Goal: find among 13 crystals that contain tantalum one with a mean nearest-neighbour distance of 2.6339 Å within 0.0200 Å. Candidates are calculated one after another using PET-OMAD-S in UPET 0.3.1. The table lists the mean atomic mass of all candidates, known beforehand.

```
candidate           mean atomic mass (u)
TaNbSb2O10 (Pm)                     48.4
Zr2TaGe2C (P3m1)                    86.8
HfTaV2N4 (P3m1)                     64.7
Ta6GaPt (Pm-3)                     168.8
Ta2ZnCd3N6 (C2/m)                   70.7
TaMoN2 (Pmma)                       76.2
Ta3Nb3GaPt (R-3)                   135.8
HfTaVC3 (Imm2)                      74.4
Ta6SnSb (Pm-3)                     165.8
TiTa2W2C5 (C2/m)                    83.8
TaZn3 (Cu3Au type)                  94.3
TaPbS2 (P6_3/mmc)                  113.1
HfTaCN (Pmn2_1)                     96.4
```

Guide for this search: among crystals that contain tantalum, those with a higher mean atomic mass mostly have a larger mean nearest-neighbour distance. This comes from earlier results.

1. Candidate 1 is TaNbSb2O10. The calculated mean nearest-neighbour distance is 1.9195 Å.
2. The result is below the target. Ta3Nb3GaPt has a higher mean atomic mass (135.8 u) and is tried next. It gives 2.6179 Å.

The target was 2.6339 Å. This crystal meets it. No further candidates are needed.